The question is which of 9 crystals that contain molybdenum has a mean nearest-neighbour distance of 2.750 Å, within 0.020 Å. Candidates were calculated one after another with PBE using VASP.

The mean atomic mass of each candidate is already known and is listed below.

| candidate | mean atomic mass (u) |
|---|---|
| HfWMoC2 (R3m) | 96.5 |
| WMo (R3) | 139.9 |
| VMoP2 (P-6m2) | 52.2 |
| CoPtRuMoSi8 (P2/m) | 56.3 |
| TiMoCN (R3m) | 42.5 |
| Hf2V2WMo (C2/m) | 123.1 |
| W4Mo (I4/mmm) | 166.3 |
| Co2Mo (cubic Laves) | 71.3 |
| Ti3Co2Mo (Fmm2) | 59.6 |

The selection was guided by earlier results for crystals that contain molybdenum, in which a higher mean atomic mass is mostly accompanied by a larger mean nearest-neighbour distance. The calculation for Ti3Co2Mo, taken first, gave 2.515 Å. Too low a result led to the choice of a crystal with a higher mean atomic mass, namely HfWMoC2 (96.5 u), which yielded 2.160 Å. For HfWMoC2, the value departed from the target, showing that the mean atomic mass is not all that matters. The search went on. A crystal with a higher mean atomic mass was needed after this low value, and W4Mo, at 166.3 u, was calculated, giving 2.753 Å. Since the result corresponds to the target of 2.750 Å, this crystal was taken as the one sought.